Runs with mBJ in VASP determine the biaxial strain in the (0001) plane at which K3Sb (P6_3/mmc) has a band gap of 1.67 eV, within 0.01 eV. A separate method, PBEsol, supplies the relaxed crystal structures used here. Runs are possible at -1, 0, +1 and +2 % only.

Starting at 0 %, the calculation gives 1.70 eV. The result lies above the target. A second run at +2 % shows the direction and gives 1.62 eV. A linear estimate from the last two runs puts the target near +0.8 %. The run at +1 %, the closest setting available, gives 1.67 eV. This result is close enough to 1.67 eV, and the search ends after three runs.